Here is how I found the biaxial strain in the (001) plane at which Mo4Te7Se (Pm) has a minimum direct gap of 0.814 eV, to within 0.006 eV. All runs were done with SCAN in VASP. The geometries come from an earlier relaxation with rev-vdW-DF2, not from these calculations. Runs are possible only at -2.4, -1.6, -0.8 and 0 %, so that is the set of settings to choose from.

The first run, at 0 %, gave 0.862 eV. Since the starting run sat at the extreme end of the range and its result was already too high, the search could only move the other way. I tried −0.8 % next and got 0.832 eV.

A linear estimate from the last two runs gives roughly −1.28 %, and since −1.6 % is the nearest available setting, I ran that and obtained 0.800 eV. No setting reached the target in the end. −1.6 % and −0.8 % are neighbours among the available settings, and 0.814 eV lies between their results, yet neither result falls within the tolerance. The closer of the two is −1.6 %, with 0.800 eV, and a straight line between them reaches the target at about −1.25 %.